I wanted to find the thickness of a film with (110) faces at which CdO (zinc blende) has a mean nearest-neighbour distance of 2.172 Å, give or take 0.002 Å, and used SevenNet-0 in SevenNet to get there. Runs are only possible at 5.4, 7.2, 9 and 10.8 Å, so I'll stick to those.

I started at 10.8 Å and got 2.179 Å. With the first run placed at one end of the range of settings and its result too high, all remaining candidates lie on a single side. Among them, 7.2 Å comes next, and it gives 2.158 Å. Since 7.2 Å and 10.8 Å bracket the target, the next run was at 9 Å, between the two. That gives 2.173 Å. So 9 Å does it, with 2.173 Å, close enough to 2.172 Å. It took three runs.

If it helps, all the runs mentioned above are collected below, oldest first.

| thickness (Å) | mean nearest-neighbour distance (Å) |
|---|---|
| 10.8 | 2.179 |
| 7.2 | 2.158 |
| 9 | 2.173 |